# The mean nearest-neighbour distance of CuAg2Sn (P2_1/m) as a function of biaxial strain in the (001) plane

At which biaxial strain in the (001) plane does the mean nearest-neighbour distance of CuAg2Sn (P2_1/m) come to 2.7851 Å, within 0.0020 Å? I answered this with r2SCAN calculations in the unnamed code. Runs can be done at 0, +1, +2 and +3 % and at no other setting.

I started at +1 %, which gave 2.7603 Å. The current value is too low. Stretching a crystal usually moves its atoms apart, so I chose +2 % as the next setting. It gave 2.7715 Å. Drawing a straight line through the last two results, I expected the target near +3.2 %. The closest setting I could use was +3 %, which gave 2.7860 Å. Since this lies within the tolerance, no further runs were needed. The search took three runs in total.